## Searching crystals of space group R3m for a given maximum zone-centre phonon frequency without LO shift

The question is which of 13 crystals of space group R3m has a maximum zone-centre phonon frequency without LO shift of 660 cm⁻¹, within 20 cm⁻¹. The maximum zone-centre phonon frequency without LO shift is calculated for one candidate at a time with r2SCAN in VASP.

Here is the bulk modulus for each candidate, taken from earlier calculations:

| candidate | bulk modulus (GPa) |
|---|---|
| AlInSbP | 61 |
| MgCdSe2 | 51 |
| AlHgSbSe | 50 |
| Hg2TeSe | 44 |
| AlN | 212 |
| K4CdAsP | 17 |
| Mg2TeSe | 43 |
| Al2SbAs | 64 |
| AlCdSbSe | 53 |
| GaInAs2 | 62 |
| Cd2TeSe | 45 |
| Al2PN | 123 |
| InBP2 | 89 |

Earlier results for crystals of space group R3m suggest that a higher bulk modulus usually goes with a higher maximum zone-centre phonon frequency without LO shift, and we use that to guide the choice.

I started with Mg2TeSe, whose maximum zone-centre phonon frequency without LO shift comes out as 303 cm⁻¹. That falls short, so the next candidate is Al2PN, with a higher bulk modulus of 123 GPa. Its result is 663 cm⁻¹. So this is the one, and the search ends after two runs.